Which of 10 crystals with the antifluorite structure has a minimum optical phonon frequency of 108.9 cm⁻¹, within 6.0 cm⁻¹, is examined here with PBEsol in VASP 6.6.1, the minimum optical phonon frequency being calculated for one candidate at a time.

The following table lists the candidates together with their volume per atom, taken from earlier calculations.

| candidate | volume per atom (Å³) |
|---|---|
| Ge2Sn | 24.73 |
| Na2Te | 31.59 |
| K2Te | 44.27 |
| Al2Au | 18.01 |
| Li2O | 8.04 |
| Rb2O | 25.07 |
| Na2O | 14.09 |
| Ir2P | 14.17 |
| K2O | 21.31 |
| In2Pb | 31.76 |

Earlier results indicate that, within crystals with the antifluorite structure, the minimum optical phonon frequency mostly falls as the volume per atom rises: those with a larger volume per atom have a lower minimum optical phonon frequency. The search was directed on this basis. A value of 184.5 cm⁻¹ is found for the first candidate, Ir2P. The result lies above the target. Accordingly, K2O, whose volume per atom of 21.31 Å³ is larger, is calculated next and gives 155.7 cm⁻¹. A straight-line estimate through the latest two results gives a volume per atom of about 32.91 Å³. Of the candidates not yet calculated, In2Pb lies nearest, at 31.76 Å³, and yields 81.4 cm⁻¹. A straight line through the last two results places the target at a volume per atom of about 27.89 Å³. Of the remaining candidates, Rb2O comes nearest (25.07 Å³) and gives 106.7 cm⁻¹. The target of 108.9 cm⁻¹ is reached within the tolerance, and the search was completed after four runs with this crystal.